Question: at which strain along [0001] under uniaxial stress does the minimum direct gap of Al3Sb2As (P3m1) reach 0.421 eV, within 0.006 eV? Calculations with WC in PySCF answer it. Before these calculations, all structures had been relaxed with PBEsol. Runs are available only at -3, -1.5, 0, +1.5 and +3 %.

The first run is at 0 %. It gives 0.391 eV. That is too low. One run does not show which way to go. A second run is made at -3 %. It gives 0.424 eV.

This is within the tolerance. The search ends. By interpolation between runs, the setting for exactly 0.421 eV is about -2.73 %.